Which of these 12 crystals of space group Cm reaches a band gap of 3.5 eV, within 0.1 eV? We find out by running r2SCAN in VASP on one candidate after another. The table lists the formation energy of each candidate, as known from earlier calculations.

```
candidate   formation energy (eV/atom)
Si2Ge3SnC6                        0.22
Ga2B3N5                          −0.80
Al3InSe6                         −0.86
SiGe4SnC6                         0.33
ZrSn2Pb3O9                       −2.01
Mg2GeSnO4                        −1.86
Si6Ge2Sn3C                        0.32
NbWSi3Ge                         −0.29
Cs4Te5Se                         −0.91
TaMo3CN                          −0.31
GeSn3C2                           0.70
In5Ag4Au3                        −0.09
```

The choice is guided by earlier results for crystals of space group Cm, in which those with a higher formation energy mostly have a smaller band gap.

Our first calculation, for In5Ag4Au3, gives 0.0 eV. The value is too low. Going to a lower formation energy, the next candidate is ZrSn2Pb3O9 at −2.01 eV/atom, giving 3.6 eV. This is the crystal we were looking for, found after two runs.